This section identifies which of 16 films that contain germanium has a work function of 4.25 eV, within 0.08 eV. We calculated candidates one by one with PBEsol in GPAW 26.7.0.

Earlier calculations provide the mean nearest-neighbour distance for all candidates. The table lists them.

| candidate | crystal structure | film | mean nearest-neighbour distance (Å) |
|---|---|---|---|
| HfNiSiGe(010) | P2_1/m | 5.5 Å | 2.3780 |
| TiTaSi2Ge2(100) | C2 | 6.4 Å | 2.5669 |
| SrGe2(11-20) | CdI2 type | 8.2 Å | 2.7602 |
| MoGe2(100) | Pnma | 12.6 Å | 2.5739 |
| SiGeC(010) | Imm2 | 6.8 Å | 2.0034 |
| PdGe(010) | Pnma | 7.0 Å | 2.4504 |
| BeGeAsP(11-20) | R3m | 5.6 Å | 2.2197 |
| Ba5Mg3Ag2Ge5(100) | – | 12 Å, Ag at the surface | 2.9036 |
| Ge3Sn4(001) | C2/m | 18.4 Å | 2.8446 |
| Li2AgGe(110) | Heusler | 4.4 Å | 2.6578 |
| Li2ZnGe(110) | F-43m | 6.5 Å | 2.5699 |
| CoPdGe2(001) | P2_1 | 4.9 Å | 2.3933 |
| ZrTiSiGe(100) | P2_1/m | 9.7 Å | 2.5628 |
| MnAlGe(100) | P4/nmm | 5.8 Å | 2.4867 |
| Ba2Ni5Ge4(100) | C2/m | 16.2 Å | 2.4823 |
| TiRu2SiGe2(001) | – | 12 Å, Si at the surface | 2.5442 |

Earlier results for films that contain germanium show that those with a larger mean nearest-neighbour distance mostly have a smaller work function. We used this to guide the choice.

We began with Li2ZnGe(110), which gives 3.96 eV. The result falls short of the target. MnAlGe(100), with its smaller mean nearest-neighbour distance of 2.4867 Å, gives 4.65 eV. The linear estimate for the mean nearest-neighbour distance is 2.5349 Å. Among those left, TiRu2SiGe2(001) is closest, at 2.5442 Å. Its value is 5.03 eV. For TiRu2SiGe2(001), the value went the wrong way. The mean nearest-neighbour distance alone does not decide the result. To lower the result, we chose TiTaSi2Ge2(100), whose mean nearest-neighbour distance is larger (2.5669 Å). This gives 4.30 eV. This is the crystal that was sought.